Among 15 crystals that contain rubidium, I searched for one with a formation energy of -2.3498 eV/atom, within 0.1000 eV/atom. The calculations used PBEsol in VASP, one candidate per run.

The volume per atom of every candidate is already known from earlier calculations. I have listed them below.

```json
[
  {"candidate": "RbSbO2", "structure": "C2/c", "volume per atom (Å³)": 20.716},
  {"candidate": "Rb2O", "structure": "rutile", "volume per atom (Å³)": 29.791},
  {"candidate": "RbMnF3", "structure": "cubic perovskite", "volume per atom (Å³)": 14.905},
  {"candidate": "Rb2KAu3Sb2", "structure": "R-3m", "volume per atom (Å³)": 31.613},
  {"candidate": "Rb2AgAsO4", "structure": "P2_1/m", "volume per atom (Å³)": 17.559},
  {"candidate": "RbMg4ScAs4", "structure": "P2/m", "volume per atom (Å³)": 23.329},
  {"candidate": "Rb2SI3Br3", "structure": "R3m", "volume per atom (Å³)": 34.518},
  {"candidate": "Cs3RbLi2In2F12", "structure": "R3m", "volume per atom (Å³)": 16.423},
  {"candidate": "RbTlPtI6", "structure": "F-43m", "volume per atom (Å³)": 36.870},
  {"candidate": "CsRbNa2Be2F8", "structure": "P3", "volume per atom (Å³)": 17.040},
  {"candidate": "Rb3KTa4O12", "structure": "Cm", "volume per atom (Å³)": 16.334},
  {"candidate": "RbNaMgF4", "structure": "P4/mmm", "volume per atom (Å³)": 16.855},
  {"candidate": "Rb3KZnP2", "structure": "R3m", "volume per atom (Å³)": 36.196},
  {"candidate": "Rb2HgMoF6", "structure": "Fm-3m", "volume per atom (Å³)": 22.086},
  {"candidate": "Rb3CoF6", "structure": "I4/mmm", "volume per atom (Å³)": 18.928}
]
```

I went by a trend seen in earlier results for crystals that contain rubidium. Those with a larger volume per atom mostly have a higher formation energy. Rb2KAu3Sb2 came first. Its formation energy is -0.3971 eV/atom. The value is too high. Next came Rb3KTa4O12, with a smaller volume per atom of 16.334 Å³. That gives -2.6989 eV/atom. The last two results, on a straight line, reach the target at a volume per atom near 18.651 Å³. Among the candidates left, Rb3CoF6 is nearest with 18.928 Å³. It comes out at -2.3469 eV/atom. That matches the target of -2.3498 eV/atom. The search ends with this crystal, after three runs.